How to pick, from crystals of the CsCl type, a crystal with a given density

Here we search among 10 crystals of the CsCl type for a crystal with a density of 17.73 g/cm³, give or take 0.20 g/cm³. Each candidate is calculated separately with PBE in VASP. Before calculating anything, we collect the known mean atomic mass of every candidate in a table.

```
candidate  mean atomic mass (u)
ZnC                          39
BiS                         121
BBi                         110
KHf                         109
ZrS                          62
VI                           89
BaBi                        173
MgTl                        114
HgW                         192
KTi                          43
```

Earlier work on crystals of the CsCl type shows a trend that helps here, since a higher mean atomic mass tends to come with a higher density. Following this trend, we can pick the next candidate more sensibly. A first calculation for VI gives 6.11 g/cm³. The result is too low. Following our rule, we turn to HgW, which has a higher mean atomic mass of 192 u, and obtain 17.79 g/cm³. Since this result falls within the tolerance, we have found the crystal that matches 17.73 g/cm³, after two runs.